### Screening crystals that contain ruthenium for a target volume per atom

12 crystals that contain ruthenium are candidates. Goal: volume per atom 9.1 Å³ within 0.5 Å³. The volume per atom of each is computed in turn with PBEsol in VASP.

For each candidate the mean atomic mass is known in advance:

```
candidate           mean atomic mass (u)
RhRu (C2/m)                        102.0
Ce2FeRuSi2 (P-4m2)                  82.2
Fe2CoRu (P4/mmm)                    67.9
TiRuCN (P6_3mc)                     43.7
Pd4PtRuBi6 (R-3)                   164.6
Ba3SrRu2O9 (P-3m1)                  56.4
NiRuMo6 (Pm-3)                      91.9
RuB2 (Pmmn)                         40.9
NiRuSn8 (I-4c2)                    110.9
Pd2Ir3RuSi3 (Amm2)                 108.3
CoPtRu6Si8 (Pm)                     67.8
HfRu3N4 (C2/m)                      67.2
```

For crystals that contain ruthenium, earlier results indicate that mean atomic masses and volumes per atom mostly rise together. Candidates are chosen accordingly.

Candidate 1, NiRuSn8: volume per atom 22.4 Å³.

A candidate with a lower mean atomic mass should bring the value down. The next one is RuB2, whose mean atomic mass is 40.9 u, and it gives 8.8 Å³.

This crystal matches the target of 9.1 Å³. The search ends after two runs.